# Finding the strain along the line at right angles to a shortest lattice vector under uniaxial stress that gives CaCl2 (single layer) its wanted ionisation energy

Calculations with r2SCAN+D3(BJ) in GPAW tell us at which strain along the line at right angles to a shortest lattice vector under uniaxial stress the ionisation energy of CaCl2 (single layer) equals 8.605 eV within 0.006 eV. PBEsol provides the relaxed crystal structures that these calculations start from. The available runs use -3, -1.5, 0, +1.5 and +3 %, and nothing lies in between.

At 0 %, the first calculation yields 8.578 eV. The result lies below the target, and one run leaves the direction open. We therefore calculate at -1.5 % and find 8.606 eV. The search ends here, since the result matches 8.605 eV within the tolerance.